This section searches for the biaxial strain in the (0001) plane at which Ti (hcp) has a mean nearest-neighbour distance of 2.879 Å, within 0.001 Å. The runs use PW91 in VASP. At present, the runs are limited to -1.5, 0, +1.5 and +3 %.

The first run, at 0 %, gives 2.870 Å. Too low so far. A single point cannot tell which way the value moves, so another run is made at +3 %, giving 2.856 Å. Drawing a straight line through the last two results puts the target near -1.9 %. The closest setting on offer, -1.5 %, gives 2.879 Å. That result is close enough to 2.879 Å, and the search stops after three runs.